Which of 9 crystals that contain indium has an effective hole mass of 0.19 mₑ, within 0.02 mₑ? The effective hole mass is calculated with MS2 in GPAW, one candidate at a time. Structures were not relaxed with the method used here but earlier, with PBEsol. From earlier calculations, the minimum direct gap is already known for each candidate:

| candidate | minimum direct gap (eV) |
|---|---|
| InI (Cmcm) | 1.075 |
| InCl (Cmcm) | 1.073 |
| InBr (Cmcm) | 1.108 |
| ScAlInN3 (P3m1) | 2.642 |
| ScInN2 (R3m) | 1.351 |
| Al2GaInSbAsP2 (Pm) | 0.693 |
| AlInAsP (Pmm2) | 1.544 |
| Al5InAs6 (P3m1) | 1.603 |
| AlGa4InN6 (Cm) | 1.667 |

The choice is guided by earlier results for crystals that contain indium, where a larger effective hole mass is mostly found together with a larger minimum direct gap. First, AlInAsP is calculated, giving 0.23 mₑ. Since the result is too high, we pick a crystal with a smaller minimum direct gap, namely InBr (1.108 eV), and get 0.24 mₑ. Against the rule of thumb, InBr takes the result further from the target. Clearly minimum direct gap is not the only factor, and the search continues. Since the result is too high, we pick a crystal with a smaller minimum direct gap, namely InI (1.075 eV), and get 0.18 mₑ. At 0.18 mₑ, InI meets the target, and the search ends after three runs.